# Density of ZrHf2CN2 (P-3m1) as a function of strain along [0001] under uniaxial stress

The target is a density of 11.396 g/cm³ for ZrHf2CN2 (P-3m1), within 0.008 g/cm³. To find the strain along [0001] under uniaxial stress that gives it, runs with PBEsol in VASP 6.6.1 were made. For this search, the permitted settings are 0, +1, +2 and +3 % and no others.

At 0 %, the first run gives 11.455 g/cm³. It is known that stretching a crystal usually lowers its density. As the current value is too high, the next setting is +2 %, and it gives 11.344 g/cm³. From a linear estimate through the last two runs, the target lies at about +1.1 %. The closest setting, +1 %, gives 11.399 g/cm³. Since the result falls within the tolerance of the target, the search ends.